Matching a target minimum direct gap within a set of crystals that contain caesium

The task is to pick, from 10 crystals that contain caesium, a crystal whose minimum direct gap is 1.288 eV, within 0.200 eV. The minimum direct gap is computed with r2SCAN+D3(BJ) in GPAW 26.7.0, one candidate after another. Earlier calculations give the mean nearest-neighbour distance for every candidate, listed below.

| candidate | mean nearest-neighbour distance (Å) |
|---|---|
| CsCaBr3 (cubic perovskite) | 3.073 |
| CsKF2 (P4/mmm) | 2.851 |
| Cs2SnF6 (Fm-3m) | 2.247 |
| Cs2SiF6 (Fm-3m) | 2.031 |
| CsH (rock salt) | 3.155 |
| Cs3Bi (Fm-3m) | 4.019 |
| CsPbIF2 (P4/mmm) | 2.843 |
| Cs2GeF6 (Fm-3m) | 2.116 |
| CsNaS (P4/nmm) | 3.067 |
| Cs3AuTe (P6_3/mmc) | 3.696 |

To choose the next candidate, it helps that for crystals that contain caesium a larger mean nearest-neighbour distance has mostly gone with a smaller minimum direct gap in earlier results.

1. The first candidate is Cs2GeF6, with a minimum direct gap of 7.301 eV.
2. Since the result is too high, I moved to a crystal with a larger mean nearest-neighbour distance, namely Cs3AuTe (3.696 Å), which gives 2.315 eV.
3. That is too high, so the next candidate should have a larger mean nearest-neighbour distance: Cs3Bi, with 4.019 Å. It gives 1.323 eV.

So this is the one, and the search ends after three runs.